We want the mean nearest-neighbour distance of AlIn2AsP2 (P3m1) to come to 2.4617 Å, within 0.0030 Å, by changing the pressure. Calculations with r2SCAN in VASP show when it does. Keep in mind that runs can be done at 0, 1.5, 3 and 6 GPa and nowhere in between.

A first run at 6 GPa gives 2.4216 Å.
Because pressure usually brings the atoms closer together, a value that is too low points to 3 GPa. That run gives 2.4474 Å.
From the last two runs, a linear estimate puts the target at about 1.3 GPa. At 1.5 GPa, the nearest available setting, the result is 2.4620 Å.
That is close enough to 2.4617 Å, so we stop.